Using UPET with PET-OMat-S, we search for the thickness of a film with (110) faces at which the surface energy of TiN (rock salt) comes to 2.672 J/m² within 0.006 J/m². The choice is restricted to the settings 4.5, 6, 7.5 and 9 Å, since runs are possible at these values only.

We start at 9 Å, which gives 2.647 J/m². Next came 6 Å, which gave 2.684 J/m². It was chosen because the first run, made at the outermost setting, had produced a value that was too low, leaving only the settings on one side. With the target bracketed by 6 Å and 9 Å, a run at 7.5 Å is the natural next step, and it gives 2.669 J/m². This is close enough to the target of 2.672 J/m², within the tolerance, and the search ends after three runs.